Target: elastic constant C11 = 212.4 GPa ± 20.0 GPa. Candidates: 15 crystals of space group R-3m. Method: PBEsol in the unnamed plane-wave code, one candidate per run. Known volume per atom of the candidates (earlier calculations):

```
candidate	volume per atom (Å³)
Sc4GaPt3	17.6
Ti2Ta2VC5	10.1
InCu2N	13.2
ScVN2	9.6
Cd2SeS	20.9
MgAl	19.1
Mg2Ni3N	11.4
YCuO2	15.1
Rb4PdPt	40.3
Ti2AsC	13.1
Ge2SeS	20.2
ZrSn3Se8	26.2
SiSn	26.7
ZrSn3S8	23.1
ZrSn3Te8	30.9
```

Rule from earlier results, limited to crystals of space group R-3m: a larger volume per atom mostly goes with a lower elastic constant C11. This rule guides the choice.

Mg2Ni3N is calculated first. Its elastic constant C11 is 248.2 GPa. Too high. Next: InCu2N, with a larger volume per atom (13.2 Å³). Result: 145.1 GPa. Too low. Next: Ti2AsC, with a smaller volume per atom (13.1 Å³). Result: 219.1 GPa. With this result the crystal matches the target of 212.4 GPa within the tolerance, and the search stops.